## Search over share of Sc replaced by Al for a wanted mean nearest-neighbour distance of Sc2O3 (R-3c)

Here the share of Sc replaced by Al is varied until the calculated mean nearest-neighbour distance of Sc2O3 (R-3c) lies within 0.0100 Å of 1.9088 Å. All runs use PBEsol in VASP 6.6.1. The available settings are 0, 25, 50, 75 and 100 %, and runs at any other setting are not possible.

A first calculation at 25 % yields 1.9719 Å.

The value lies above the target. Since one run alone does not reveal the direction, a second run is made at 50 %, which gives 1.9130 Å.

With this, the target of 1.9088 Å is met within the tolerance, and no further runs are needed.